For MoP (WC type), the volume per atom is to be brought to 13.40 Å³, within 0.03 Å³, by varying the pressure. Calculations with LDA in Quantum ESPRESSO supply the values. Runs can be performed at 0, 2.5, 5 and 10 GPa and at no other settings.

Starting at 0 GPa, the calculation returns 13.91 Å³. So far the result is too high. It is known that pressure lowers the volume per atom. The search therefore moves to 5 GPa, which gives 13.63 Å³. A linear estimate from the last two results puts the target near 9.1 GPa. The closest setting available, 10 GPa, gives 13.39 Å³. The search ends here, after three runs. The result is within the tolerance.